The goal is a band gap of 3.490 eV, with a tolerance of 0.200 eV. We go through 10 crystals of four elements one at a time and calculate the band gap with r2SCAN in VASP 6.6.1. A relaxation with PBEsol precedes these calculations and supplies the crystal structures. The table below lists the known mean atomic mass for every candidate.

| candidate | structure | mean atomic mass (u) |
|---|---|---|
| FeCo2Ni4Au | Pmm2 | 75.68 |
| TiMn2BiO6 | R3 | 46.27 |
| MgBe5B4O12 | P2/m | 13.85 |
| LaYAl2O6 | R32 | 37.78 |
| BaSrBiSb5 | P4/mmm | 130.34 |
| MnPdTe2Se2 | P2/m | 95.75 |
| Sr2HfSnO6 | Pmna | 56.84 |
| ScAlCu2O4 | C2/m | 32.88 |
| K4BiPCl12 | R-3m | 45.65 |
| BaNb2PbO6 | P4/mmm | 62.63 |

The search draws on earlier results for crystals of four elements, which show that a higher mean atomic mass mostly comes with a smaller band gap.

The search begins with MgBe5B4O12. Its band gap comes out at 6.122 eV.

This is too high, so the next candidate has a higher mean atomic mass: Sr2HfSnO6, at 56.84 u. It gives 3.563 eV.

With 3.563 eV, Sr2HfSnO6 falls within the tolerance, and the search stops after two runs.